## Crystals that contain oxygen: selection by maximum zone-centre phonon frequency without LO shift

Among 16 crystals that contain oxygen, a crystal with a maximum zone-centre phonon frequency without LO shift of 517 cm⁻¹, to within 20 cm⁻¹, was sought. Candidates were calculated one after another with MACE-MPA-0, using MACE.

The mean atomic mass of each candidate was already known and is listed in the following table.

| candidate | structure | mean atomic mass (u) |
|---|---|---|
| NaAgGeO3 | Pmm2 | 42 |
| ZrHfTa2O8 | P-4m2 | 63 |
| TiTaPb2O6 | I4/m | 74 |
| LaScAl2O6 | P3m1 | 33 |
| Ca2SbPO6 | Fm-3m | 33 |
| Hf2CO6 | C222 | 52 |
| CaSO4 | Cmcm | 23 |
| NaBiO2 | C2/m | 66 |
| HfTiTa2O8 | C222 | 60 |
| TaNb3CO3 | R3m | 65 |
| MgGeO3 | R-3 | 29 |
| MgTiB2O6 | R-3 | 19 |
| Hf2BO | R-3m | 96 |
| GeO2 | P3_221 | 35 |
| MgNi2O4 | spinel | 29 |
| Ce2ZrCoO6 | Fm-3m | 53 |

The choice of candidates was guided by earlier results for crystals that contain oxygen, in which the maximum zone-centre phonon frequency without LO shift was mostly lower where the mean atomic mass was higher. Hf2CO6 was calculated first, and its maximum zone-centre phonon frequency without LO shift was found to be 995 cm⁻¹. Being too high, the result led to the choice of Hf2BO, a crystal with a higher mean atomic mass of 96 u, which yielded 506 cm⁻¹. This result identified the crystal that had been sought, after two runs.